At which strain along [100] under uniaxial stress does the volume per atom of Si4GeSn (Cm) reach 24.875 Å³, to within 0.020 Å³? We answer this with r2SCAN calculations in VASP 6.6.1. Runs are possible only at the following settings: 0, +0.8, +1.6 and +2.4 %.

The search begins with a run at 0 %, which gives 24.485 Å³. The current result is too low. We know that stretching a crystal usually gives it more volume, so we move to +1.6 %, and the value there is 24.738 Å³. A straight line through the last two runs reaches the target at about +2.47 %. The nearest available setting is +2.4 %, which gives 24.868 Å³. This result is close enough to 24.875 Å³, so we stop here.